Calculations with HSE06 in VASP, one candidate at a time, should find which of 12 crystals that contain tin has a minimum direct gap of 2.0 eV within 0.2 eV. r2SCAN provides the relaxed crystal structures that these calculations start from.

For every candidate, we already know the mean atomic mass, listed here:

```
candidate	structure	mean atomic mass (u)
Cd2SnO4	Imma	58.22
Ba2ZrSnO6	P4/mmm	58.06
Ca2Sn	Pnma	66.29
PtSnS4	P2/m	73.67
GeSn	P2_1	95.67
Si3Ge2SnN8	Cc	32.88
GeSnO4	Cmmm	42.56
Be2GeSnSb4	I-4	87.05
Ag2HgSnS4	Ama2	82.91
Cu2HgSnSeS3	Cm	77.69
Zr2HfSnO8	C222	50.64
TiSn3Se2S6	C2	62.86
```

The choice follows a trend from earlier results for crystals that contain tin: those with a higher mean atomic mass mostly have a smaller minimum direct gap. A first calculation for PtSnS4 yields 0.6 eV. Too low, so we pick a crystal with a lower mean atomic mass, namely Cd2SnO4 at 58.22 u. It yields 1.9 eV. That matches the target of 2.0 eV, and the search stops after two runs.